# Picking, from films with (100) faces that contain silicon, a crystal with a chosen work function

Among 14 films with (100) faces that contain silicon, we search for one with a work function of 3.83 eV within 0.05 eV, calculating each candidate separately with r2SCAN in VASP.

From earlier calculations we already have the mean nearest-neighbour distance for every candidate:

| candidate | crystal structure | film | mean nearest-neighbour distance (Å) |
|---|---|---|---|
| NiSi2P3(100) | Imm2 | 5.2 Å | 2.20 |
| SrAuSi3(100) | I4mm | 8.8 Å | 2.60 |
| PdPtSiGe(100) | Pmn2_1 | 7.2 Å | 2.40 |
| YRh2Si2(100) | I4/mmm | 4.0 Å | 2.43 |
| Co3Ni2Si10(100) | C2/m | 10.9 Å | 2.27 |
| HfNi2Si2(100) | I4/mmm | 3.7 Å | 2.31 |
| TiTaSi2Ge2(100) | C2 | 6.4 Å | 2.56 |
| NiSi(100) | Pmmn | 4.4 Å | 2.30 |
| PtIrSi2(100) | Pmn2_1 | 3.5 Å | 2.37 |
| CoNi2Si6(100) | I4/mmm | 3.8 Å | 2.28 |
| PtIrSiGe(100) | Pmn2_1 | 5.4 Å | 2.39 |
| TiPtSi2(100) | Pmn2_1 | 8.0 Å | 2.50 |
| SiC(100) | Pmma | 6.0 Å | 1.74 |
| Hf3Si2(100) | P4/mbm | 3.5 Å | 2.62 |

Earlier results for films with (100) faces that contain silicon show that those with a larger mean nearest-neighbour distance mostly have a smaller work function. This guides the choice of the next candidate.

We begin with PtIrSiGe(100) and obtain 4.86 eV. Too high, then. Next is Hf3Si2(100), whose mean nearest-neighbour distance of 2.62 Å is larger, and it yields 3.84 eV. Since this crystal meets the target, the search is complete after two runs.